I looked for the biaxial strain in the (010) plane at which Si2GeSn (Pm) has a minimum optical phonon frequency of 56 cm⁻¹, within 1 cm⁻¹. The runs used r2SCAN in the unnamed plane-wave code. Keep in mind that the settings are limited to 0, +1.5, +3 and +4.5 %.

The starting point was 0 %, which gave 47 cm⁻¹.
Since the first setting sits at the edge of the range and fell short, only one direction is open. I ran +3 % next. The result is 53 cm⁻¹.
Drawing a straight line through the last two points gives about +4.5 %. The closest I could run was +4.5 %, which gave 56 cm⁻¹.
This lies within the tolerance of the target. The search took three runs.